**Screening of crystals that contain zinc by band gap**

A band gap of 1.20 eV, within 0.06 eV, was sought among 14 crystals that contain zinc by calculating one candidate at a time with WC in Quantum ESPRESSO. The structures used had been relaxed beforehand with PBEsol.

The mean atomic mass of each candidate is already known and is listed below.

\begin{tabular}{lrr}
\hline
candidate & structure & mean atomic mass (u) \\
\hline
Zn5CuO6 & P3m1 & 40.54 \\
SrZn2Sb2 & P-3m1 & 92.38 \\
K4ZnP2 & R-3m & 40.53 \\
Mg3ZnSe2S2 & Cmmm & 45.04 \\
Mg2ZnCdO4 & Pm & 36.30 \\
LaZnSn & Ima2 & 107.67 \\
Mg3ZnS4 & Cmmm & 33.32 \\
Mg3ZnSe4 & Cmmm & 56.77 \\
MgZnHgS3 & P3m1 & 64.41 \\
Zn2Hg2Sb2BrCl & P3m1 & 111.35 \\
Zn2SeS & P-4m2 & 60.45 \\
ZnCdSn2O4 & P4/mmm & 59.90 \\
Sc3Zn2GaO8 & R-3m & 33.10 \\
Mg3ZnSe3S & Amm2 & 50.91 \\
\hline
\end{tabular}

Among crystals that contain zinc, a higher mean atomic mass has been found in earlier results to go mostly with a smaller band gap, and the choice of candidates was guided accordingly. A value of 2.91 eV was obtained for the first candidate, Sc3Zn2GaO8. As the value exceeded the target, SrZn2Sb2, whose mean atomic mass is higher at 92.38 u, was calculated next and gave 0.00 eV. A straight line through the last two results indicates a mean atomic mass near 67.93 u. Among those left, MgZnHgS3 (64.41 u) is nearest and gave 0.00 eV. This result is too low, so a candidate with a lower mean atomic mass was taken next: Mg3ZnS4, with a mean atomic mass of 33.32 u. It gave 1.18 eV. This crystal was therefore identified as the one sought, after four runs.